Biaxial strain in the (001) plane needed for a chosen volume per atom in MgCu2O3 (Pmmn)

At which biaxial strain in the (001) plane does the volume per atom of MgCu2O3 (Pmmn) reach 9.67 Å³, within 0.03 Å³? Calculations with PBEsol in VASP are used to find out. For this, the options are -3, -1.5, 0, +1.5 and +3 %, with nothing outside that list.

At 0 %, the first result is 9.93 Å³.

So far the result is too high, and stretching a crystal usually gives it more volume. That points to -3 %, and the run there gives 9.67 Å³. That is within tolerance of the target, so the search stops here after two runs.